Which of 11 crystals of space group R3m has a degree of spin polarisation near the Fermi level of 46 %, within 3 %? The degree of spin polarisation near the Fermi level is calculated for one candidate at a time with PBE in GPAW 26.7.0.

Earlier calculations provide the volume per atom of every candidate. The table shows them.

| candidate | volume per atom (Å³) |
|---|---|
| FeAuSe2 | 24.236 |
| Mn2CoCuSb2 | 17.538 |
| CdCuO2 | 14.142 |
| HfCrCN | 10.675 |
| AlCoAg | 14.536 |
| NaVS2 | 18.415 |
| Mn2CoAgSb2 | 19.096 |
| MnCrTe2 | 31.184 |
| Mn2CoAuSb2 | 19.120 |
| MgMnAs2 | 24.253 |
| Nb3Mn3Al2 | 14.742 |

In crystals of space group R3m, volume per atom and degree of spin polarisation near the Fermi level mostly rise together, according to earlier results. So a larger volume per atom points to a higher degree of spin polarisation near the Fermi level. This guides the choice. The search starts with MnCrTe2. The result is 85 %. The result is above the target, so a crystal with a smaller volume per atom comes next. This is MgMnAs2, with 24.253 Å³. Its result is 99 %. This is a step away from the target, contrary to the rule of thumb. The volume per atom of MgMnAs2 did not predict it well. The search continues. Since the result lies above the target, the next candidate should have a smaller volume per atom. The crystal CdCuO2, with 14.142 Å³, gives 35 %. Joining the last two results with a straight line gives a target volume per atom of about 15.880 Å³. Next is Nb3Mn3Al2, the closest left at 14.742 Å³. It gives 10 %. The rule of thumb fails for Nb3Mn3Al2, since the result moved away from the target. More than the volume per atom plays a role. The search goes on. We are too low, which points to a crystal with a larger volume per atom. With 24.236 Å³, FeAuSe2 fits, and it gives 44 %. This is the crystal that was sought. The search ends.